The mean nearest-neighbour distance of HfTiN2 (Pmmn) was to be brought to 2.12 Å, within 0.01 Å, by choosing the biaxial strain in the (001) plane. Each run used r2SCAN in the unnamed code. Runs were possible only at -3, -2, -1 and 0 %.

The search started at 0 %, which gave 2.16 Å.
It is known that stretching a crystal usually moves its atoms apart. Because the current value was too high, −1 % was chosen next. It gave 2.15 Å.
Since the last step had not gone far enough, the search continued to −2 %, which gave 2.14 Å.
The result moved toward the target but fell short. A run further on, at −3 %, gave 2.12 Å.
The search stopped at −3 %, where the result of 2.12 Å met the target.